# Finding the pressure at which ScAlGa2O6 (P4/mmm) reaches a target mean nearest-neighbour distance

At which pressure the mean nearest-neighbour distance of ScAlGa2O6 (P4/mmm) comes to 1.9598 Å, within 0.0010 Å, is settled here by calculations with PBEsol in VASP 6.6.1. Within this work, runs are possible at 0, 3, 6 and 9 GPa and at no other settings.

At 0 GPa, the first run yields 1.9894 Å. It is known that pressure usually brings the atoms closer together. With the present value too high, the next run therefore uses 3 GPa, which yields 1.9790 Å.

Drawing a straight line through the last two results puts the target at about 8.5 GPa, so the next run is at 9 GPa, the nearest setting available. It gives 1.9599 Å. Since this result is close enough to the target of 1.9598 Å, the search ends.